The search runs over 10 crystals of space group R32. The target formation energy is −0.52 eV/atom, within 0.09 eV/atom. One candidate at a time gets a PBEsol calculation in VASP.

Earlier calculations already give the mean nearest-neighbour distance for each candidate. The table shows them.

| candidate | mean nearest-neighbour distance (Å) |
|---|---|
| YInO3 | 2.1774 |
| Ni3S2 | 2.2175 |
| Na3LiTa4O12 | 2.0437 |
| BaLaFe2O6 | 2.0740 |
| Al2SnPbO6 | 1.9759 |
| BaSr2Pt3Sb3 | 2.8916 |
| GaIn3O6 | 2.0532 |
| NbCrWN3 | 2.1239 |
| Zn5Be | 2.5854 |
| MgHfO3 | 2.0440 |

Earlier results for crystals of space group R32 show a trend. Those with a larger mean nearest-neighbour distance mostly have a higher formation energy. We use this to guide the choice.

1. We calculate Zn5Be first and get 0.09 eV/atom.
2. The value is above the target. Next comes a crystal with a smaller mean nearest-neighbour distance: Ni3S2, at 2.2175 Å. Its result is −0.47 eV/atom.

That is close enough to the target. This crystal is the one, and it took two runs to find.